This section determines the share of Se replaced by S at which InSe (single layer) has a mean nearest-neighbour distance of 2.5503 Å, within 0.0060 Å, using PET-OMAD-S in UPET. At present, runs can be set up at 0, 25, 50, 75 and 100 % only.

At 100 %, the first run gives 2.5217 Å.

A value that is too low, from a first run at an extreme setting, leaves settings on one side only. Next in line was 50 %, which gave 2.5537 Å.

With this, the search is complete after two runs.

Between the runs, interpolation gives about 55.3 % for exactly 2.5503 Å.